On the biaxial strain in the (001) plane required for a given volume per atom of KF (rock salt)

At what biaxial strain in the (001) plane does the volume per atom of KF (rock salt) reach 18.306 Å³, to within 0.050 Å³? This question is addressed here by calculations with PBEsol+D3 in GPAW. The set of settings at which calculations were possible is limited to -1, 0, +1 and +2 %.

At +2 %, the initial run yields 18.878 Å³. The search has so far produced a value that is too high. As stretching a crystal usually gives it more volume, the next run is made at 0 %, which returns 18.274 Å³. The result is therefore within the tolerance, and the search concludes. The runs, when interpolated, suggest that the value would equal 18.306 Å³ exactly at about +0.11 %.